At which pressure does the lattice parameter c of In6Te7 (P2_1/m) come to 18.11 Å, within 0.04 Å? We determine this with PBEsol in VASP. Calculations are possible at 0, 2, 4 and 6 GPa and at no intermediate or further settings.

We start at 0 GPa and obtain 18.44 Å. So far the result is too high, and pressure usually shortens the lattice parameters. The search therefore continues with 4 GPa and obtains 17.89 Å. A straight line through the two latest results crosses the target near 2.4 GPa. We therefore calculate at 2 GPa, the nearest setting, and get 18.13 Å. The result meets the target within the tolerance, and the search stops after three runs.

The following table summarises all of these runs in the sequence in which they are carried out.

| pressure (GPa) | c (Å) |
|---|---|
| 0 | 18.44 |
| 4 | 17.89 |
| 2 | 18.13 |